It is to be found which of 11 crystals that contain lead reaches a minimum direct gap of 2.664 eV to within 0.060 eV. For this, LDA calculations in GPAW are run on one candidate at a time. Relaxation of the crystal structures was carried out earlier with rev-vdW-DF2. Known values of the mean atomic mass are available for every candidate, as listed here.

```
candidate,mean atomic mass (u)
SnPbI4 (C2/m),138.92
PbHClO (C2/m),64.91
MgPb3O4 (I4mm),88.74
PbHClO (Pnma),64.91
HfPbO3 (P4mm),86.74
Pb4Te2SeS (Pm),149.38
PbO (Pmn2_1),111.60
SnPbBr4 (C2/m),107.59
SnPbCl4 (C2/m),77.95
SnPb3O4 (I4mm),100.54
GeSnPb2S4 (Pm),91.75
```

In choosing candidates, use is made of earlier results for crystals that contain lead, in which a smaller minimum direct gap was mostly found where the mean atomic mass was higher.

A first calculation was made for SnPbI4, giving 1.801 eV. Since the result was too low, SnPbBr4 was chosen next for its lower mean atomic mass of 107.59 u. A value of 1.993 eV was obtained. To bring the result up, a candidate with a lower mean atomic mass is needed. The next calculation is for MgPb3O4, with a mean atomic mass of 88.74 u, and gives 2.188 eV. The value is too low. The search moves to a lower mean atomic mass. For PbHClO (C2/m), with 64.91 u, the result is 2.641 eV. Since this crystal meets the target, it is taken as the result of the search, which required four runs.